We look for the biaxial strain in the (110) plane that brings the strain normal to the plane of GaN (zinc blende) to −1.65 %, to within 0.20 %, with Tersoff calculations run in LAMMPS 22 Jul 2025. Runs can be done only at -2.4, -1.2, +1.2 and +2.4 %.

The first run, at +1.2 %, gives −0.88 %. The value so far is too high. Since a crystal that is stretched in a plane usually gets thinner across it, the next setting is +2.4 %, which gives −1.74 %. The result is close enough to −1.65 %, and the search ends here. Interpolation between runs puts the exact value of −1.65 % at about +2.27 %.